ScAl2 (cubic Laves): matching a target uniaxial stress by adjusting the strain along [111] under uniaxial stress

We want to find the strain along [111] under uniaxial stress that brings the uniaxial stress of ScAl2 (cubic Laves) to 1.0 GPa, give or take 0.2 GPa, using PBE in VASP. Runs can be done at -1.5, -0.75, +0.75 and +1.5 %, but not at any setting in between or beyond.

Our starting point is -1.5 %, which gives -2.5 GPa.
So far the value is too low. Since more stretching needs more tensile stress, the next setting to try is -0.75 %, which gives -1.2 GPa.
From a straight line through the two latest results, the target should be reached at about +0.52 %. Running at +0.75 %, the nearest option, gives 1.1 GPa.
This lies within the tolerance, and we stop here after three runs.